# Search over biaxial strain in the (001) plane for a target density of TaNb2VO10 (Pm)

A search was made for the biaxial strain in the (001) plane that brought the density of TaNb2VO10 (Pm) to 5.012 g/cm³, within 0.008 g/cm³, using calculations with PET-OMat-S+D3(BJ) in UPET. Runs were possible only at the following settings: -2.25, -1.5, -0.75 and 0 %.

The initial setting was -0.75 %, for which 4.989 g/cm³ was obtained. The current value was too low, and because stretching a crystal usually lowers its density, the search turned to the side this implied. At -2.25 % the result was 5.072 g/cm³. From a linear estimate based on the last two runs, the target was expected at about -1.17 %. The next run, at -1.5 %, gave 5.031 g/cm³. The search therefore found no suitable setting. Of the two neighbouring settings -1.5 % and -0.75 %, whose results lay on either side of the target of 5.012 g/cm³, -1.5 % was closer, with 5.031 g/cm³. Linear interpolation gave an estimate of about -1.16 %.